Which of the crystals that contain zirconium reaches a given density

The question here is which of 12 crystals that contain zirconium reaches a density of 6.77 g/cm³, within 0.20 g/cm³. Candidates are calculated one after the other with PBEsol, using Quantum ESPRESSO. Each candidate's mean atomic mass was available from the start and is listed below.

| candidate | mean atomic mass (u) |
|---|---|
| ZrTaNb4N6 (P3m1) | 60.65 |
| Zr2CuSe4 (spinel) | 80.27 |
| NaLaZr2O6 (Imm2) | 44.03 |
| ZrHf2TiWN5 (Imm2) | 74.99 |
| SrZr2PbO6 (Amm2) | 57.33 |
| ZrTi3H8 (I4/mmm) | 20.24 |
| SrZrAl2O6 (P4/mmm) | 32.88 |
| Zr3N2 (R3m) | 60.34 |
| ZrHf2B6 (R-3m) | 57.01 |
| ZrAs (rock salt) | 83.07 |
| Zr3TiH8 (I4/mmm) | 27.47 |
| Zr2TiN3 (P-3m1) | 45.39 |

The choice of candidates is guided by earlier results for crystals that contain zirconium. In these, a higher mean atomic mass has mostly come with a higher density. The first candidate is ZrTi3H8, and its density comes out as 4.50 g/cm³. Too low, so the next choice is NaLaZr2O6, whose mean atomic mass is higher (44.03 u). The result is 5.47 g/cm³. A linear estimate from the last two results places the target near a mean atomic mass of 75.91 u. The closest remaining candidate is ZrHf2TiWN5, at 74.99 u. It gives 11.58 g/cm³. By a linear estimate from the last two results, the target corresponds to a mean atomic mass near 50.62 u. The closest remaining candidate is Zr2TiN3 (45.39 u), which yields 6.87 g/cm³. The search stops here, since this crystal is the one that was looked for.